At which pressure does the mean nearest-neighbour distance of ScGaS3 (P3m1) reach 2.3580 Å, within 0.0004 Å? This section answers the question with PBE+D3(BJ) calculations in GPAW 26.7.0. Keep in mind that the settings are fixed in advance. Only 0, 0.5, 1 and 1.5 GPa can be used.

As a starting point, we take 0 GPa. The result is 2.3609 Å.

We know that pressure usually brings the atoms closer together. With the current value too high, this points to 1 GPa as the next setting, which gives 2.3556 Å.

If we draw a straight line through the last two results, it meets the target at roughly 0.55 GPa. We use the closest setting, 0.5 GPa, and obtain 2.3582 Å.

This is within the tolerance, so the search ends after three runs.